At which biaxial strain in the (001) plane does the density of CoNiPt2 (Pmmm) come to 16.377 g/cm³, to within 0.030 g/cm³? Calculations with SevenNet-l3i5 in SevenNet are used to find out. Runs are limited to -4.5, -3, -1.5 and 0 %.

Run 1 at 0 % gives 15.694 g/cm³.
Stretching a crystal usually lowers its density, and the value so far is too low. The next run accordingly uses −3 % and yields 16.224 g/cm³.
A straight line through the last two runs reaches the target at about −3.9 %. The nearest available setting is −4.5 %, which gives 16.383 g/cm³.
The result is within the tolerance, so no further runs are needed. Total: three runs.